The question is at which share of Sc replaced by Y the volume per atom of ScAlInN3 (P3m1) reaches 10.930 Å³, within 0.050 Å³. Calculations with PBEsol in the unnamed plane-wave code are used to answer it. It should be recorded that runs were possible at 0, 25, 50, 75 and 100 % and at no other settings.

At 100 %, the result was 11.738 Å³.
Because the first run was made at the extreme setting and its result was too high, the search can proceed in one direction only. The run at 50 % followed and gave 11.235 Å³.
The last two results, joined by a straight line, indicate roughly 20 %. At 25 %, the closest setting, the result was 10.963 Å³.
The target is thus met within the tolerance, and the search concludes.